Target density for NiPdSi2 (Pmn2_1): search over biaxial strain in the (010) plane

This search targets a density of 7.141 g/cm³, within 0.010 g/cm³, for NiPdSi2 (Pmn2_1), varying the biaxial strain in the (010) plane. All runs use PET-OMAD-S in UPET 0.3.1. Runs can be performed at -3.6, -2.4, -1.2 and 0 %, and at no other setting.

Starting at 0 %, the calculation returns 6.921 g/cm³. It is known that stretching a crystal usually lowers its density. As the value was too low, the search moved to −1.2 %, and the result was 6.994 g/cm³. From a straight line through the two latest runs, the target lies at about −3.6 %. The nearest setting available is −3.6 %. It gives 7.137 g/cm³. This lies within the tolerance of the target value, and the search ends here.